I am searching for the strain along [100] under uniaxial stress that brings the density of AgBi2S3Br (P2_1/m) to 7.202 g/cm³, within 0.006 g/cm³. Each run is a PBEsol calculation in GPAW. The settings open to me are -2.4, -1.2, 0, +1.2 and +2.4 %, and nothing else.

First setting tried: +1.2 %. Result: 7.122 g/cm³. So far the result is too low. I know that stretching a crystal usually lowers its density, so the next setting to try was 0 %. It gave 7.149 g/cm³. The linear estimate from the last two runs is about -2.4 %. I used -2.4 %, the closest setting, and got 7.205 g/cm³. Good enough: the result is within tolerance, and I made three runs in total.